Searching crystals of three elements for a target minimum optical phonon frequency

To determine which of 11 crystals of three elements has a minimum optical phonon frequency of 39 cm⁻¹ (tolerance 5 cm⁻¹), successive r2SCAN calculations were performed in GPAW 26.7.0, one candidate at a time. For each candidate the mean atomic mass is already available, and the values are listed below.

| candidate | mean atomic mass (u) |
|---|---|
| Zn3BeTe4 (P3m1) | 89.44 |
| Pb2SeS (P3m1) | 131.36 |
| Li2CdPb (Heusler) | 83.37 |
| VAlCo2 (Heusler) | 48.95 |
| Rb2SnCl6 (Fm-3m) | 55.82 |
| NaCuS (P4/nmm) | 39.53 |
| LiZn2Ir (Heusler) | 82.48 |
| Si2GeC (P3m1) | 35.20 |
| Sc3SnC (Pm-3m) | 53.12 |
| GaAlP2 (P-4m2) | 39.66 |
| Al5AsP4 (I-4) | 33.37 |

For crystals of three elements, previous calculations indicate that those with a higher mean atomic mass mostly have a lower minimum optical phonon frequency, and the next candidate was chosen on this basis.

1. The first candidate, LiZn2Ir, gave a minimum optical phonon frequency of 161 cm⁻¹.
2. The result lies above the target. The next candidate, Pb2SeS, has a higher mean atomic mass (131.36 u) and gave 29 cm⁻¹.
3. To raise the value, a candidate with a lower mean atomic mass was selected. Zn3BeTe4, with 89.44 u, gave 38 cm⁻¹.

As the value lies within the tolerance, this is the crystal sought, found after three runs.